Which of 9 crystals of space group Fm-3m has a density of 5.16 g/cm³, to within 0.30 g/cm³? Calculations with r2SCAN in VASP 6.6.1, one candidate at a time, answer this.

The table below gives the mean atomic mass of each candidate, which is already known.

| candidate | mean atomic mass (u) |
|---|---|
| Rb2AgBiF6 | 60 |
| Cs2KAlI6 | 109 |
| K2PtCl6 | 54 |
| NiWPb2O6 | 75 |
| K2PtI6 | 115 |
| Cs2AuSbCl6 | 80 |
| K2PtBr6 | 84 |
| AuBi3 | 206 |
| Al7Ga | 32 |

The choice is guided by earlier results for crystals of space group Fm-3m, in which candidates with a higher mean atomic mass mostly have a higher density.

We start with NiWPb2O6, which gives 9.97 g/cm³. Since the value is too high, a crystal with a lower mean atomic mass comes next. That is Al7Ga, at 32 u, and it yields 3.36 g/cm³. From a straight line through the last two results, the mean atomic mass we want is about 44 u. The nearest remaining candidate is K2PtCl6 (54 u), giving 3.45 g/cm³. This is below the target, so we move to a crystal with a higher mean atomic mass, namely Rb2AgBiF6 (60 u), which gives 5.05 g/cm³. The result meets the target of 5.16 g/cm³, so this is the crystal we wanted.